Using PBE in CP2K 2026.2, we look for the biaxial strain in the (0001) plane that brings the volume per atom of Ta2C (CdI2 type) to 13.665 Å³, within 0.040 Å³. Calculations are available at -2, -1, 0, +1 and +2 % and at no other settings.

As a starting point, we take 0 %. The result is 13.880 Å³. We know that stretching a crystal usually gives it more volume. With the current value too high, this points to −1 % as the next setting, which gives 13.684 Å³. Since this is close enough to 13.665 Å³, the search is complete.